**Bi5Sb3 (R3m) and its uniaxial stress: a scan of strain along [11-20] under uniaxial stress**

To find the strain along [11-20] under uniaxial stress giving Bi5Sb3 (R3m) a uniaxial stress of 0.83 GPa (tolerance 0.09 GPa), a series of r2SCAN calculations was carried out in the unnamed code. Runs can be carried out at -1.6, -0.8, +0.8 and +1.6 %, and nowhere in between.

Starting at +0.8 %, the result is 0.43 GPa.
At this stage the result is too low. It is known that more stretching needs more tensile stress, so the search moved to +1.6 %, which gave 0.87 GPa.
As this is within the tolerance around the target, the search ends.
An interpolation between the runs puts the point of exactly 0.83 GPa at roughly +1.527 %.